# Tuning the band gap of ScBO3 (R-3c) by pressure

We want the pressure at which ScBO3 (R-3c) has a band gap of 4.30 eV, with a tolerance of 0.01 eV. Each run is a PBEsol calculation in VASP. Only the following settings can be used in a run: 0, 1.5, 3 and 4.5 GPa.

We start at 1.5 GPa. The result is 4.26 eV.

This is too low. One run does not show which direction to go, so a second run is made at 0 GPa. It gives 4.23 eV.

A straight line through the last two runs reaches the target at about 3.5 GPa. The nearest available setting is 3 GPa, and it gives 4.30 eV.

The result meets the target of 4.30 eV within the tolerance. The search stops here.